We have 9 crystals of four elements. We want one whose mean nearest-neighbour distance is 2.056 Å, give or take 0.030 Å. The mean nearest-neighbour distance comes from MACE-MPA-0 calculations in MACE 0.3.16, one crystal after another.

Each candidate has a known mean atomic mass, as follows:

```
candidate,mean atomic mass (u)
Mn3Ni3SbP2 (P-6),58.3
Si3Ge2SnN8 (Pm),32.9
YNbMn2O6 (Cc),38.8
Sr4BiSb4P3 (I4mm),95.0
AlBAsN (Pmc2_1),31.7
HfTiCd2O6 (R3),54.7
TiSn3Se2S6 (Cm),62.9
Ca2TiSnO6 (Fm-3m),34.3
Zr2SnPbO6 (P4/mmm),60.4
```

In crystals of four elements, mean atomic mass and mean nearest-neighbour distance mostly rise together: a higher mean atomic mass goes with a larger mean nearest-neighbour distance. Earlier results show this, and we use it here.

1. We start with Sr4BiSb4P3. The result is 2.735 Å.
2. The result is above the target. Next: a crystal with a lower mean atomic mass, namely HfTiCd2O6 (54.7 u). Result: 2.043 Å.

This is the crystal we wanted. It took two runs.